At which biaxial strain in the (11-20) plane does Ga5InN6 (R3) attain a band gap of 1.280 eV, within a tolerance of 0.010 eV? Calculations with PBE+D3(BJ) in GPAW 26.7.0 are used to answer this. The crystal structures used in these calculations had previously been relaxed with PBE. Runs can be carried out at -0.8, 0, +0.8 and +1.6 % only.

At +1.6 %, the starting point, the calculation returns 1.044 eV.

At the extreme setting used first, the computed value is too low. The remaining settings lie on a single side, and 0 % is taken next. It gives 1.283 eV. This value agrees with the target of 1.280 eV within the tolerance, so no further run is required.